The aim is to find which of 9 crystals of space group R3m has a minimum direct gap of 0.4 eV, to within 0.1 eV. The minimum direct gap is calculated with PBE in the unnamed code, one candidate at a time.

For each candidate, the mean nearest-neighbour distance is already known from previous calculations and is tabulated below.

\begin{tabular}{lr}
\hline
candidate & mean nearest-neighbour distance (Å) \\
\hline
Zn5SeS4 & 2.366 \\
Ga4InP5 & 2.397 \\
Mg2Zn2Te3Se & 2.654 \\
MgBe3Te2S2 & 2.308 \\
Al2O3 & 1.883 \\
Al2Ga3P5 & 2.383 \\
SnPb4Te2Se3 & 3.119 \\
ZnCdSe2 & 2.533 \\
Mg2Hg2SeS3 & 2.516 \\
\hline
\end{tabular}

The choice is guided by earlier results for crystals of space group R3m: within that group, those with a larger mean nearest-neighbour distance mostly show a smaller minimum direct gap. Beginning with Al2O3, the result is 4.0 eV. Since the result exceeds the target, SnPb4Te2Se3 is chosen next for its larger mean nearest-neighbour distance of 3.119 Å. Its value is 0.4 eV. This is the crystal sought, as its value is close enough to 0.4 eV.